## The strain along [010] under uniaxial stress at which Pt2SiGe (Pmn2_1) reaches a target mean nearest-neighbour distance

We sought the strain along [010] under uniaxial stress at which the mean nearest-neighbour distance of Pt2SiGe (Pmn2_1) reaches 2.449 Å, within 0.001 Å, using PBEsol calculations in VASP 6.6.1. Calculations are available only at -1.5, -0.75, 0, +0.75 and +1.5 %.

The initial run at +1.5 % resulted in 2.466 Å. So far the result is too high. It is known that stretching a crystal usually moves its atoms apart. The search therefore moves to +0.75 %. There the value is 2.462 Å. The last two runs define a straight line that meets the target at roughly −1.69 %. The nearest setting we could use was −1.5 %, and it gave 2.450 Å. This meets the tolerance. In total, the search required three runs.

The table below lists all runs described above in the order in which they were performed.

```
strain (%)  mean nearest-neighbour distance (Å)
1.5                                       2.466
0.75                                      2.462
−1.5                                      2.450
```